This section describes a search for the strain along [0001] under uniaxial stress that brings the minimum direct gap of GaAlAs2 (P3m1) to 2.190 eV, within a tolerance of 0.004 eV. All runs used PBE0 in VASP 6.6.1. The crystal structures used here had been relaxed beforehand with PBEsol. Runs could be performed only at 0, +1.2, +2.4 and +3.6 %.

The search begins at 0 %, with a result of 2.198 eV. Because the first run was made at an extreme setting and its value came out too high, the search can move in one direction only. With +2.4 %, the result is 2.122 eV.

Now the target is enclosed by the runs at 0 % and +2.4 %, and the next run is placed between them, at +1.2 %. It gives 2.180 eV. The target of 2.190 eV lies between the results for the neighbouring settings 0 % and +1.2 %, but neither result is within the tolerance. The closest is 0 %, with 2.198 eV. A straight line between the two results reaches the target at about +0.5 %.